Setting the density of AlAgTe2 (P3m1) by share of Ag replaced by Li

The target is a density of 4.648 g/cm³ for AlAgTe2 (P3m1), within 0.080 g/cm³. To find the share of Ag replaced by Li that gives it, runs with PBEsol in VASP were made. Only the following settings are available for the runs: 0, 33.3, 66.7 and 100 %.

Starting at 0 %, the calculation yields 6.195 g/cm³. Because the opening run already used the outermost setting and came out too high, the search could move in one direction only. The next run used 66.7 %, with the result 5.132 g/cm³.

The last two runs, joined by a straight line, point to about 97 %. Taking the nearest setting, 100 %, gives 4.618 g/cm³. Since the result falls within the tolerance of the target, the search ends.